At which biaxial strain in the (0001) plane does the volume per atom of TaNbCo4 (P-6m2) equal 12.657 Å³, within 0.020 Å³? PET-OMat-S calculations in UPET 0.3.1 are used to answer this. Runs are available at -1, 0, +1 and +2 % and at no intermediate or further settings.

The run at +1 % is the first and gives 12.815 Å³.
Because stretching a crystal usually gives it more volume, a value that is too high indicates which side to search. The next setting was 0 %, and the result was 12.650 Å³.
The result is within the tolerance, which ends the search. In total, two runs were needed.
By interpolation between the runs, the value 12.657 Å³ corresponds to about +0.04 %.